### Share of Ba replaced by Sr required for a target band gap in BaSnO3 (cubic perovskite)

The question addressed is at which share of Ba replaced by Sr the band gap of BaSnO3 (cubic perovskite) comes to 2.191 eV, within 0.030 eV. It is answered with r2SCAN calculations in GPAW 26.7.0. Only the settings 0, 33.3, 66.7 and 100 % are available for runs.

The first run, at 66.7 %, gives 1.960 eV. The value falls short of the target. Since the direction is not known from a single run, a second run is made at 0 %, giving 1.551 eV.

Since the last step was in the wrong direction, 100 % is tried instead. It yields 2.184 eV. This is within the tolerance, and the search ends after three runs.